Finding the biaxial strain in the (0001) plane that gives SiGe (P3m1) the density we want

To find the biaxial strain in the (0001) plane at which the density of SiGe (P3m1) comes to 3.63 g/cm³ (within 0.01 g/cm³), I did a series of LAK calculations with VASP 6.6.1. Keep in mind that the calculations can only be done at 0, +1.2, +2.4 and +3.6 %.

Starting at 0 %, the calculation gave 3.78 g/cm³.
With the current value too high, and given that stretching a crystal usually lowers its density, the sensible next step was +1.2 %. It produced 3.70 g/cm³.
A straight line through the last two runs reaches the target at about +2.3 %. The nearest setting available is +2.4 %, which gave 3.63 g/cm³.
Since that falls inside the tolerance, no further runs were needed. In total it took three runs.